We want to find the strain along [001] under uniaxial stress at which Mg4Se3S (Pm) has a mean nearest-neighbour distance of 2.5309 Å, allowing a tolerance of 0.0008 Å. The calculations use SevenNet-0 in SevenNet 0.13.0. The available settings for this search are -3.6, -2.4, -1.2 and 0 %, so the answer has to be taken from these alone.

A first calculation at 0 % gives a value of 2.5372 Å. Because stretching a crystal usually moves its atoms apart, a result that is too high tells us which side of the range to try next. We therefore choose -1.2 % and obtain 2.5330 Å. That moved in the right direction, though not far enough. Continuing to -3.6 % gives 2.5251 Å. From a straight line through the latest two values, the target falls at roughly -1.8 %. Running the nearest setting, -2.4 %, gives 2.5291 Å. No setting among those available is within the tolerance. The results for the neighbouring settings -2.4 % and -1.2 % enclose the target of 2.5309 Å, and the nearer one is -2.4 % with 2.5291 Å. If the result varies linearly between them, the target corresponds to about -1.8 %.

The runs are gathered below in the order they were performed.

```
strain (%)  mean nearest-neighbour distance (Å)
0                                        2.5372
-1.2                                     2.5330
-3.6                                     2.5251
-2.4                                     2.5291
```